To find the share of N replaced by C that gives Al3InN4 (Pm) a lattice parameter a of 5.31 Å (within 0.01 Å), we ran a series of SevenNet-l3i5 calculations in SevenNet 0.13.0. Only the settings 0, 6.25, 12.5 and 25 % can be used here, so any value in between has to be judged from these runs.

The first run, at 6.25 %, gives 5.23 Å. That is too low, and a single run does not tell us which way to move. A second run at 0 % gives 5.22 Å.

That moved away from the target. We switch to the other side and run at 12.5 %, which gives 5.24 Å. The direction was right, but the step was too short. The next run, further on at 25 %, gives 5.31 Å. This falls inside the tolerance, so no further runs are needed. In total the search took four runs.